### Picking one of the crystals that contain germanium by its minimum direct gap

Which of 12 crystals that contain germanium has a minimum direct gap of 1.44 eV, within 0.10 eV? To find out, we calculate the minimum direct gap for one candidate after another with PBEsol in VASP.

Earlier calculations already give the mean nearest-neighbour distance of each candidate, as listed in the table below.

| candidate | structure | mean nearest-neighbour distance (Å) |
|---|---|---|
| Hf2GeO6 | C222 | 1.8258 |
| GeO2 | I4/mmm | 1.7221 |
| Si11Ge | Pmm2 | 2.3556 |
| MgSiGeSnN4 | Cm | 1.8480 |
| GePb2O6 | C2 | 1.9401 |
| Cd2GeO4 | I-42d | 1.8979 |
| ZrGe5N8 | R-3m | 1.9443 |
| Li2GePbS4 | I-4 | 2.3638 |
| NaGeNO | Pca2_1 | 1.9015 |
| SiGe3O8 | C2/m | 1.8273 |
| HfPdGe | half-Heusler | 2.6233 |
| TiGeO4 | Pmmm | 1.9120 |

Earlier results for crystals that contain germanium show that those with a larger mean nearest-neighbour distance mostly have a smaller minimum direct gap, and this guides which candidate to try next.

The search begins with NaGeNO, at 3.04 eV. The target lies below this value. The next crystal should have a larger mean nearest-neighbour distance, and Si11Ge, at 2.3556 Å, is chosen. Its result is 0.54 eV. Below target. A candidate with a smaller mean nearest-neighbour distance is taken: ZrGe5N8, mean nearest-neighbour distance = 1.9443 Å, giving 0.83 eV. Below target. The next choice is TiGeO4, with a smaller mean nearest-neighbour distance of 1.9120 Å. Its result is 1.37 eV. This crystal meets the tolerance, and the search closes after four runs.